Goal: a minimum direct gap of 2.37 eV (within 0.02 eV) for SiGe (zinc blende), reached by changing the pressure. Calculations were done with AM05 in Elk 10.4.9. The crystal structures had been relaxed with LDA before these calculations. Only the settings 0, 1, 2, 3 and 4 GPa were available for the runs.

The search began at 0 GPa. The result was 1.92 eV. After the first run at the end of the range gave too low a value, the only settings left were on one side of it. We ran 1 GPa next. The result was 2.04 eV. Following a straight line through the last two points, the target should be reached near 3.7 GPa. We used 4 GPa, the nearest available setting, and obtained 2.37 eV. That result met the target of 2.37 eV, and no further runs were made.